Finding the biaxial strain in its plane that gives ZrHfSe2S2 (single layer) a wanted minimum direct gap

The task is to find the biaxial strain in its plane at which the minimum direct gap of ZrHfSe2S2 (single layer) reaches 1.915 eV, within 0.040 eV. We answer it with GLLB-SC calculations in GPAW 26.7.0. The calculations use crystal structures that had already been relaxed with another method, PBEsol. Here the available settings are -2, -1, 0, +1 and +2 %, and results exist for no others.

At 0 %, the first run gives a value of 1.562 eV. This is too low, and with a single run it is not clear which way to go, so a second run is made at +2 %. It gives 1.927 eV. This meets the target of 1.915 eV within the tolerance, which ends the search.